**Tuning the mean nearest-neighbour distance of LiZrPt2 (Heusler) by varying the pressure**

For LiZrPt2 (Heusler), the pressure was varied to bring the mean nearest-neighbour distance to 2.725 Å, within 0.002 Å. Each run was a PBEsol calculation in VASP 6.6.1. For this question, the available settings were 0, 2, 4 and 6 GPa, and each run used one of these values.

At 0 GPa, the first calculation gave 2.747 Å.

At this point the value was too high. From physics, pressure usually brings the atoms closer together. Following this, 4 GPa was run next and gave 2.724 Å.

The result was within the tolerance, and the search ended here after two runs.